The workflow varies the strain along [010] under uniaxial stress for TaMoN2 (Imm2). It stops when the calculated mean nearest-neighbour distance is within 0.0010 Å of 2.1673 Å. All runs use PBEsol in VASP. The available settings are limited to -2.4, -1.2, 0, +1.2 and +2.4 %.

The starting setting is 0 %. The calculated value there is 2.1809 Å. The value so far is too high. Since stretching a crystal usually moves its atoms apart, the next setting is taken from the side this points to. That setting is -2.4 %. It gives 2.1666 Å. This value lies within the tolerance. The search is complete after two runs. The exact target of 2.1673 Å corresponds to about -2.28 %, interpolated from the runs.